### Screening crystals of four elements by mean nearest-neighbour distance

Target: a mean nearest-neighbour distance of 2.828 Å, within 0.030 Å. Candidates: 12 crystals of four elements. Each is calculated in turn with PET-OMat-S in UPET. Known mean atomic mass of the candidates:

| candidate | structure | mean atomic mass (u) |
|---|---|---|
| SrAlCdSi2 | P3m1 | 56.64 |
| CaFe2PbO6 | P4/mmm | 45.50 |
| InCuAg4Sn2 | Pm | 105.91 |
| Mg6Zn2AlN | P4/mmm | 31.76 |
| Sc4InB2N7 | Cm | 29.59 |
| Tl2CuPb2O6 | I4/mmm | 89.34 |
| Al4FeHgSe8 | F-43m | 71.15 |
| Zr12MnNiTe4 | P-62m | 95.48 |
| HfTaRu4Si4 | P4/mmm | 87.61 |
| ZrHfMo2N4 | C2 | 64.71 |
| YSc2In2N5 | R3m | 47.85 |
| Sc3GaIn2N6 | C2/m | 43.19 |

For crystals of four elements, earlier results link a higher mean atomic mass to a larger mean nearest-neighbour distance in most cases, which helps pick the next candidate.

The first candidate is ZrHfMo2N4, with a mean nearest-neighbour distance of 2.180 Å.

Below the target. InCuAg4Sn2 has a higher mean atomic mass, 105.91 u, and gives 2.820 Å.

This crystal meets the target of 2.828 Å, and the search ends after two runs.